Screening crystals of four elements for a wanted maximum zone-centre phonon frequency without LO shift

The question for this entry: which of 10 crystals of four elements has a maximum zone-centre phonon frequency without LO shift of 1875 cm⁻¹, within 20 cm⁻¹? We calculate the maximum zone-centre phonon frequency without LO shift with PET-OMAD-S in UPET, one candidate at a time. Earlier calculations give the volume per atom for each candidate, as listed below.

| candidate | structure | volume per atom (Å³) |
|---|---|---|
| Zr2Ta2CN | P3m1 | 14.669 |
| NaLiSc2Te4 | P4/mmm | 25.487 |
| Zn3Hg2TeS4 | R3m | 22.958 |
| Ba2LaSbS6 | Fm-3m | 27.206 |
| NaLiPdH4 | I-4m2 | 11.053 |
| Ti2AlPt2As | Pmn2_1 | 15.408 |
| TiNbWSi6 | P2 | 13.791 |
| In4Sb2AsP | Cm | 30.427 |
| Cd2SnPbS4 | Cmmm | 22.131 |
| Ta2WCN2 | Amm2 | 11.250 |

For crystals of four elements, earlier results show a maximum zone-centre phonon frequency without LO shift that is mostly lower where the volume per atom is larger. We let this guide which candidate to try.

1. First up is NaLiSc2Te4, with a result of 262 cm⁻¹.
2. That is too low, so next we take a crystal with a smaller volume per atom: NaLiPdH4, whose volume per atom is 11.053 Å³. It gives 1866 cm⁻¹.

The result lies within the tolerance, so this crystal is the one we wanted.